A search was made for the biaxial strain in the (010) plane at which the density of ZnSiO3 (Imm2) equals 5.43 g/cm³ to within 0.01 g/cm³, using PBEsol as implemented in VASP 6.6.1. Only the settings -2, -1, 0, +1 and +2 % can be examined, as the runs are restricted to these values.

The search begins at +1 %, where the value is 5.29 g/cm³. It is known that stretching a crystal usually lowers its density. As the result so far was too low, the search continued with -1 %, yielding 5.43 g/cm³. This lies within the tolerance, and the search ended there.